We are looking for a crystal among 10 crystals of space group Immm whose net spin moment per atom is 0.513 μB, to within 0.040 μB. Each candidate is calculated with PBEsol in VASP, one after the other.

Previous calculations supply the mean nearest-neighbour distance of each candidate. They are summarised in the following table.

| candidate | mean nearest-neighbour distance (Å) |
|---|---|
| Co2Ni3 | 2.43 |
| Sr2MnO3 | 2.12 |
| AlCo2Rh | 2.47 |
| Fe3Pd | 2.46 |
| HfTiMo2O8 | 2.00 |
| Sc2MnS3 | 2.54 |
| Cr3CN2 | 1.99 |
| Sr3Fe2O5 | 2.09 |
| TiV3O8 | 1.91 |
| AlIn2Fe3Co6 | 2.45 |

Within crystals of space group Immm, earlier results link a larger mean nearest-neighbour distance to a larger net spin moment per atom in most cases. This relation shapes the choice of candidates.

Our first calculation was for TiV3O8. Its net spin moment per atom is 0.250 μB.

The result is below the target, which points to a crystal with a larger mean nearest-neighbour distance. Next is HfTiMo2O8 (2.00 Å), giving 0.329 μB.

Too low. We therefore moved to a larger mean nearest-neighbour distance and took Sr3Fe2O5, with 2.09 Å. It yields 0.501 μB.

That matches the target of 0.513 μB within the tolerance, and the search ends after three runs.